Among 16 crystals that contain fluorine, the search looks for one with a Debye temperature of 198.0 K (within 10.0 K). Each candidate is calculated separately with PBEsol in Quantum ESPRESSO 7.5.

The following table shows the mean atomic mass of all candidates, known in advance.

| candidate | structure | mean atomic mass (u) |
|---|---|---|
| CsRbTiF6 | P3m1 | 42.25 |
| Cs2ClF | R-3m | 80.07 |
| Cs2SnF6 | Fm-3m | 55.39 |
| Na4H3F | Pm-3m | 14.25 |
| BaClF | P4/nmm | 63.93 |
| LaAgF4 | R-3m | 53.80 |
| NaAsF6 | Fm-3m | 26.49 |
| CsZnF3 | cubic perovskite | 51.06 |
| NiF2 | rutile | 32.23 |
| RbZnF3 | cubic perovskite | 41.57 |
| Cs2MgZnF6 | Fm-3m | 46.95 |
| BaAgSF | P4/nmm | 74.06 |
| BaHF | half-Heusler | 52.45 |
| KCoF3 | cubic perovskite | 31.01 |
| CaPbF4 | R-3m | 53.88 |
| MnF2 | rutile | 30.98 |

Among crystals that contain fluorine, earlier results suggest that the Debye temperature mostly falls as the mean atomic mass rises. The search uses this to choose the next candidate. For the first candidate, CaPbF4, the calculation gives 295.8 K. To bring the result down, the search picks a crystal with a higher mean atomic mass: BaAgSF (74.06 u). It gives 262.7 K. The last result is too high, so a crystal with a higher mean atomic mass is next: Cs2ClF, whose mean atomic mass is 80.07 u. It gives 145.6 K. This search did not find a matching crystal in three runs. Its results, read together with the search rule, place the wanted mean atomic mass between 74.06 u and 80.07 u. No untried candidate has a mean atomic mass within those bounds. The closest value obtained was 145.6 K, for Cs2ClF.